Question: at which strain along [010] under uniaxial stress does the volume per atom of Si6GeC (Pm) reach 18.052 Å³, within 0.010 Å³? Calculations with MACE-MPA-0 in MACE are used to answer it. Runs are possible only at the following settings: 0, +0.8, +1.6 and +2.4 %.

The first run, at 0 %, gives 17.903 Å³. +1.6 % is chosen next because the value so far is too low and stretching a crystal usually gives it more volume. It gives 18.052 Å³. The value is within the tolerance. The search ends.